The aim was to find the biaxial strain in the (001) plane for which the density of MgCl2 (rutile) equals 2.404 g/cm³ to within 0.006 g/cm³. To this end, PBE calculations were run with VASP 6.6.1. No runs can be carried out except at -2, -1, 0, +1 and +2 %.

The search was started at 0 %. The result was 2.343 g/cm³. A value that is too low has been obtained up to this point. Since stretching a crystal usually lowers its density, the setting -1 % is selected next, and the result is 2.372 g/cm³. Drawing a straight line through the last two points yields about -2.1 % for the target. The next run was therefore performed at -2 %, giving 2.400 g/cm³. The tolerance is met, and the search is concluded with three runs in total.

The runs are summarized below in chronological order.

| strain (%) | density (g/cm³) |
|---|---|
| 0 | 2.343 |
| -1 | 2.372 |
| -2 | 2.400 |